The goal is the biaxial strain in the (001) plane that brings the density of Ga3InAs4 (Amm2) to 5.19 g/cm³, within 0.01 g/cm³. We calculate with r2SCAN in GPAW. Runs exist only at the following settings: 0, +1.5, +3 and +4.5 %.

A first run at 0 % returns 5.34 g/cm³. So far the result is too high. Because stretching a crystal usually lowers its density, the next run uses +3 % and obtains 5.19 g/cm³. This meets the target. The answer is +3 %, which gives 5.19 g/cm³.